Setting the biaxial strain in the (0001) plane for a target maximum zone-centre phonon frequency without LO shift in Zn3CdSeS3 (P3m1)

Which biaxial strain in the (0001) plane brings the maximum zone-centre phonon frequency without LO shift of Zn3CdSeS3 (P3m1) to 327 cm⁻¹, give or take 1 cm⁻¹? Runs with PBEsol in VASP 6.6.1 settle it. The available runs cover 0, +1.5, +3 and +4.5 % and nothing in between.

A first run at 0 % returns 337 cm⁻¹. The search began at one boundary of the settings, where the value proved too high. Moving to the only side left, it tries +1.5 % and finds 331 cm⁻¹. Drawing a straight line through the last two points puts the target near +2.5 %. The closest setting we can use is +3 %, and it yields 326 cm⁻¹. This lies close enough to the target to end the search.

Listed below, in order of execution, are the runs that the text has just walked through.

\begin{tabular}{lr}
\hline
strain (\%) & max. phonon at Γ, no LO shift (cm⁻¹) \\
\hline
0 & 337 \\
1.5 & 331 \\
3 & 326 \\
\hline
\end{tabular}